## Crystals of three elements: selection by transverse speed of sound

Search among 14 crystals of three elements for a transverse speed of sound of 3.21 km/s (tolerance 0.08 km/s). Each candidate run separately, PET-OMat-S in UPET.

From earlier calculations, mean nearest-neighbour distance is already available for each candidate:

| candidate | mean nearest-neighbour distance (Å) |
|---|---|
| TiTaO4 (Pnc2) | 1.977 |
| HfVNi4 (Pmmn) | 2.491 |
| Nb4AsP3 (Pmm2) | 2.558 |
| TaNb3P4 (Pmm2) | 2.548 |
| Pb2SeS (R-3m) | 3.037 |
| Si4Ge3C (P-43m) | 2.158 |
| CoCu4Ag3 (Pmm2) | 2.633 |
| In2Ni3Sn2 (C2/m) | 2.618 |
| TaW12Mo (P-1) | 2.750 |
| Fe2NiPt (C2/m) | 2.559 |
| HfZnPd6 (P4/mmm) | 2.772 |
| Hf5NbN6 (P2/m) | 2.239 |
| Hg3TeSe2 (P3m1) | 2.737 |
| Fe2Pd3Pt3 (P-4m2) | 2.752 |

Among crystals of three elements, those with a larger mean nearest-neighbour distance have mostly had a lower transverse speed of sound in earlier results, so the search uses mean nearest-neighbour distance as a guide.

First candidate: CoCu4Ag3. Transverse speed of sound: 1.80 km/s. To bring the result up, Si4Ge3C is calculated next, with a smaller mean nearest-neighbour distance of 2.158 Å. It gives 3.62 km/s. Linear estimate: mean nearest-neighbour distance about 2.265 Å. Closest remaining candidate Hf5NbN6 (2.239 Å): 3.20 km/s. Accepted as the crystal looked for. Total: three runs.